We searched for the biaxial strain in the (111) plane that brought the mean nearest-neighbour distance of LaFe4Sb12 (Im-3) to 2.5816 Å, to within 0.0006 Å, using PBEsol calculations in Quantum ESPRESSO 7.5. Only a fixed set of settings was available for the simulations: 0, +0.75, +1.5 and +2.25 %.

A first calculation at 0 % yielded 2.5690 Å. The value so far was too low. Since stretching a crystal usually moves its atoms apart, the next run used +1.5 %, which gave 2.5774 Å. A straight line through the last two runs reached the target at about +2.25 %. The nearest available setting was +2.25 %, which gave 2.5814 Å. The value was within the tolerance of the target, which ended the search after three runs.